The in-plane stress of Ge2SiN4 (Cc) depends on the biaxial strain in the (001) plane. The aim is a value of −7.322 GPa, within 0.700 GPa. The runs use PET-OMAD-S in UPET. Calculations are available only at -1.5, -0.75, +0.75 and +1.5 %.

A first calculation at −0.75 % yields −3.399 GPa.

A result that is too high calls for a change of setting. The change is chosen because more stretching needs more tensile stress. −1.5 % is taken next. It yields −6.958 GPa.

The target of −7.322 GPa is reached within the tolerance. The search ends after two runs.